A search among crystals that contain selenium for a crystal with a given density

Which of 13 crystals that contain selenium has a density of 4.54 g/cm³, within 0.20 g/cm³? We answer this by calculating one candidate at a time with PBE+D3(BJ) in VASP.

Each candidate is listed below with its mean atomic mass, which is known in advance.

```
candidate   structure  mean atomic mass (u)
W2Sn2SeS7          Pm                 75.71
TaW2MoSe8        P3m1                106.36
CdCu2SnSe4         C2                 84.26
Au8TeSe4S3       P3m1                132.21
Bi3AsSe6           Cm                117.57
WMo3TeSe7        P3m1                 96.01
ZrVSe2S2         P3m1                 60.70
TiMoSe3S         P3m1                 68.80
As4SeS5            Cm                 53.90
Hf2W2SeS7          Pm                 85.67
HfSeS            P3m1                 96.51
ReW3Se3S5        P3m1                 94.58
TiSnSeS3           Pm                 56.95
```

The choice is guided by earlier results for crystals that contain selenium. In those, crystals with a higher mean atomic mass mostly show a higher density.

For Hf2W2SeS7, the first candidate, the density is 7.32 g/cm³. That is too high, so a crystal with a lower mean atomic mass is next: As4SeS5, with a mean atomic mass of 53.90 u. It gives 4.28 g/cm³. A straight line through the two latest points gives a mean atomic mass of about 56.62 u. The nearest candidate left is TiSnSeS3 (56.95 u), which gives 4.45 g/cm³. That meets the target of 4.54 g/cm³, so the search stops with this crystal.